Target: an electronic permittivity of 7.61, within 0.20. Candidates: 11 crystals with the zinc-blende structure. Method: PBE+D3(BJ) in Quantum ESPRESSO 7.5, one calculation per candidate. The geometries come from an earlier relaxation with PBEsol.

Here is the band gap for each candidate, taken from earlier calculations.

```
candidate  band gap (eV)
AlP                  1.6
ZnS                  2.2
BP                   1.2
GaP                  1.6
BAs                  1.2
BeSe                 2.6
BeTe                 1.9
AlN                  3.3
BSb                  0.7
BN                   4.5
SiC                  1.4
```

For crystals with the zinc-blende structure, earlier data suggest the band gap and the electronic permittivity mostly move in opposite directions: a larger band gap usually means a lower electronic permittivity. This steers the search.

We start with AlP. Its electronic permittivity comes out at 8.12. Above target. Next is BeTe, chosen for its larger band gap (1.9 eV), and it gives 7.54. That is a match, which ends the search after two runs.